Adjusting the biaxial strain in the (001) plane to reach a required mean nearest-neighbour distance of CoSi (P2_13)

At which biaxial strain in the (001) plane does the mean nearest-neighbour distance of CoSi (P2_13) come to 2.28 Å, within 0.01 Å? This was determined from PBEsol calculations in VASP 6.6.1. Runs can only be performed at the following settings: -4.5, -3, -1.5 and 0 %.

Starting at 0 %, the result is 2.30 Å. The value so far is too high. Since stretching a crystal usually moves its atoms apart, the next run uses -3 %, which gives 2.25 Å. A linear estimate from the last two runs puts the target at about -1.2 %. The closest setting available, -1.5 %, was used and gives 2.28 Å. The target of 2.28 Å is thus met within tolerance, and the search stops here.